We sought the biaxial strain in the (0001) plane at which the density of states near the Fermi level of SiGe5C2 (R3m) reaches 0.067 states/eV per atom, within 0.004 states/eV per atom, using AM05 calculations in SIESTA. Only the settings -2, -1, 0, +1 and +2 % are accessible in the present set of runs.

Starting from 0 %, we obtain 0.088 states/eV per atom. Being too high, the result alone does not indicate the way to go, so we tried +2 % next and obtained 0.059 states/eV per atom. From a straight line through the two most recent points, the target lies at roughly +1.4 %. At +1 %, the closest setting available, we obtain 0.070 states/eV per atom. No further settings were tried, as this value falls within the tolerance. The search thus required three runs.